At which pressure does the lattice parameter b of SiSn3O8 (Cmmm) reach 6.4920 Å, within 0.0100 Å? I answered this with PBE calculations in GPAW 26.7.0. I have 0, 5, 10, 15 and 20 GPa to choose from when setting up runs, and nothing in between.

I began with 0 GPa and got 6.6143 Å. The result so far is too high. Since pressure usually shortens the lattice parameters, I moved to 10 GPa, which gives 6.4871 Å. This meets the target of 6.4920 Å within the tolerance, and I stopped after two runs.